## Which of the crystals of space group Amm2 has the wanted density

Which of these 13 crystals of space group Amm2 reaches a density of 9.420 g/cm³? A miss of up to 0.400 g/cm³ is allowed. We compute the density of one candidate after another, using PBEsol in GPAW.

For each candidate we already have the mean atomic mass:

```
candidate	mean atomic mass (u)
YPt2Mo	143.8
NiCu2Ag3Sn2	93.4
ZrTiPb2S6	74.6
AlIn3AsP3	67.4
La2Hg3Pt3	183.1
HfWSi4	79.1
In2Cu3Ag	88.0
RbKAu2O4	72.8
RbIn3C5	54.4
NaTaO3	50.4
ZrHf3N2	109.1
Ti3Co2PtSi2Ge	65.0
PSe2F	52.0
```

For crystals of space group Amm2, earlier results link mean atomic mass and density. Where the mean atomic mass is higher, the density is mostly higher too. That steers the search.

We begin with PSe2F. It gives 3.144 g/cm³. That is too low. So we pick a crystal with a higher mean atomic mass: YPt2Mo, whose mean atomic mass is 143.8 u. It gives 13.572 g/cm³. Drawing a straight line through the last two results suggests a mean atomic mass of about 107.2 u. Next is ZrHf3N2, which comes nearest with 109.1 u. It returns 11.855 g/cm³. A straight line through the last two results puts the target at a mean atomic mass of about 59.9 u. Of the candidates left, Ti3Co2PtSi2Ge comes nearest, at 65.0 u, and it gave 7.968 g/cm³. The last two results, joined by a straight line, point to a mean atomic mass of roughly 81.5 u. Next: HfWSi4 (79.1 u), result 8.832 g/cm³. Drawing a straight line through the last two results suggests a mean atomic mass of about 88.7 u. Next is In2Cu3Ag, which comes nearest with 88.0 u. It returns 9.398 g/cm³. This crystal meets the target of 9.420 g/cm³. The search is complete.